Find which of 12 crystals of four elements has a minimum direct gap within 0.060 eV of 0.993 eV. Each candidate is calculated in turn, using rev-vdW-DF2 in VASP. Earlier calculations give the formation energy of each candidate, listed below.

| candidate | structure | formation energy (eV/atom) |
|---|---|---|
| SrPbPI | R3m | -1.0938 |
| WMoTeS3 | P3m1 | -0.7549 |
| HgPbSeS | P3m1 | -0.2437 |
| MgGe2SnO4 | I4mm | -1.6093 |
| MgPbSeS | Amm2 | -0.7508 |
| TiZnPbO4 | I4mm | -1.7950 |
| AlBCO | P3m1 | -1.2249 |
| NaInBrCl | Amm2 | -1.3282 |
| ScGe2SbSe5 | P3m1 | -0.6523 |
| Li2MgCdF6 | P4/mmm | -2.6695 |
| In8Te2Se3S3 | Cm | -0.4565 |
| Al2B3PN4 | Cm | -0.7944 |

Earlier results for crystals of four elements show that those with a higher formation energy mostly have a smaller minimum direct gap. This guides the choice.

The calculation for AlBCO, taken first, gives 1.772 eV.

Above target, so the next candidate has a higher formation energy. This is Al2B3PN4, at -0.7944 eV/atom, giving 1.235 eV.

A straight line through the last two results puts the target at a formation energy of about -0.6004 eV/atom. Of those left, ScGe2SbSe5 is nearest (-0.6523 eV/atom) and gives 0.652 eV.

The result is too low, so a crystal with a lower formation energy comes next: WMoTeS3, with a formation energy of -0.7549 eV/atom. It gives 1.180 eV.

Too high. We therefore take MgPbSeS, whose formation energy is higher (-0.7508 eV/atom), and obtain 0.923 eV.

After five runs, the search ends without a match. The results and the guiding rule place the wanted formation energy between -0.7549 eV/atom and -0.7508 eV/atom, but no remaining candidate lies within these bounds. Closest was MgPbSeS, with 0.923 eV.